Among 11 crystals that contain zirconium, a crystal with a band gap of 3.5 eV within 0.1 eV is sought. The candidates are calculated one after another with PW91 in SIESTA. The calculations were carried out on structures that had already been relaxed with PBEsol. The table below lists the known mean atomic mass of each candidate.

\begin{tabular}{lrr}
\hline
candidate & structure & mean atomic mass (u) \\
\hline
ZrHfN2 & P4/mmm & 74.43 \\
Zr3SiO8 & Amm2 & 35.81 \\
ZrO2 & P4\_2/nmc & 41.07 \\
Zr4CN3 & R-3m & 52.37 \\
ZrNi6Si3Ge3 & P-6m2 & 57.35 \\
Ba2ZrTiO6 & P4/mmm & 50.97 \\
Zr3SiO8 & P-4m2 & 35.81 \\
ZrV2 & cubic Laves & 64.37 \\
Zr3Hf2N5 & R-3m & 70.07 \\
Ba3ZrTi2O9 & Pmm2 & 49.53 \\
Zr3TiO8 & Amm2 & 37.46 \\
\hline
\end{tabular}

Earlier results for crystals that contain zirconium show that those with a higher mean atomic mass mostly have a smaller band gap. This trend was used to guide the choice of candidates.

The search is begun with Zr3TiO8, giving 2.8 eV. The value is too low, and Zr3SiO8 (Amm2), having a lower mean atomic mass of 35.81 u, is therefore examined. It gives 3.5 eV. This crystal meets the target within the tolerance and is thus the one being looked for.